The pressure is varied until the minimum direct gap of Cs2TeCl6 (Fm-3m), calculated with PBEsol in the unnamed plane-wave code, lies within 0.01 eV of 2.78 eV. The choice is limited to 0, 1, 2 and 3 GPa, since runs are possible only there.

The first run, at 3 GPa, gives 2.57 eV. Too low at the end of the range: the first run leaves only one side to search. Running 1 GPa next gives 2.69 eV. The last two runs, joined by a straight line, point to about -0.5 GPa. At 0 GPa, the nearest available setting, the value is 2.78 eV. This is within the tolerance, so the search ends after three runs.